The question is which of 13 crystals of space group Cm that contain sulfur reaches a band gap of 1.12 eV, with a tolerance of 0.07 eV. Candidates are calculated individually with PBEsol in the unnamed plane-wave code.

Each candidate's mean atomic mass is known beforehand and is given in the table below.

```
candidate      mean atomic mass (u)
Zn2CdHg3Te3S3                   110
Cs4V2S5                          72
Li2MgSiSe3S                      42
Mg2Cd2SeS3                       56
ZnHg3Te2SeS                     129
Ge6Te2Se3S                       80
Zn3SeS2                          57
Cd4Se3S                          90
GaMo4Se4S4                       69
Li3AlGa2Se3S3                    43
BeCu2SiSeS3                      42
Zn5HgSe2S4                       68
Zn2AlAgSO3                       43
```

The candidates are crystals of space group Cm that contain sulfur. For such crystals of space group Cm that contain sulfur, earlier results link a higher mean atomic mass with a smaller band gap in most cases. The choice relies on this link.

Starting with Cd4Se3S, the result is 0.61 eV.

The value falls short of the target, so the search moves to a lower mean atomic mass. GaMo4Se4S4, at 69 u, gives 0.00 eV.

Against the trend, GaMo4Se4S4 moves the result away from the target. The search continues, with mean atomic mass treated as a guide rather than a rule. To bring the value up, Li2MgSiSe3S is calculated next, with a lower mean atomic mass of 42 u. It yields 2.35 eV.

Joining the two most recent results by a straight line indicates a mean atomic mass of about 56 u. Among those left, Mg2Cd2SeS3 (56 u) lies nearest and gives 1.77 eV.

To bring the value down, Zn5HgSe2S4 is calculated next, with a higher mean atomic mass of 68 u. It yields 1.18 eV.

This crystal is the one that was looked for, and the search ends here.